### Finding the biaxial strain in the (100) plane at which SnS (Pnma) reaches a target in-plane stress

The task is to find the biaxial strain in the (100) plane at which SnS (Pnma) has an in-plane stress of 1.2 GPa, to within 0.3 GPa. Calculations with PBEsol, performed in VASP, provide the answer. The setup permits calculations at -3, -1.5, +1.5 and +3 %, and no other values can be chosen.

The first run, at -3 %, gives -3.1 GPa. The value obtained so far is too low. Since more stretching needs more tensile stress, the next run uses +1.5 %, which gives 1.2 GPa. This agrees with the target of 1.2 GPa within the tolerance, which concludes the search after two runs.